The pressure is sought at which FeSi (P2_13) has a bulk modulus of 312.4 GPa, within 4.0 GPa, using calculations with PBEsol in VASP 6.6.1. No settings other than 0, 4, 8, 12 and 16 GPa were accessible to the calculations.

The search starts at 4 GPa, which gives 259.1 GPa.

This is too low, and a single run does not show which way to go, so a second run is made at 0 GPa. It gives 240.3 GPa.

A linear estimate from the last two runs puts the target near 15.3 GPa. The closest setting available is 16 GPa, which gives 313.2 GPa.

With this value inside the tolerance, no further runs are needed.

Each run described above appears in the table below, in the order carried out.

| pressure (GPa) | bulk modulus (GPa) |
|---|---|
| 4 | 259.1 |
| 0 | 240.3 |
| 16 | 313.2 |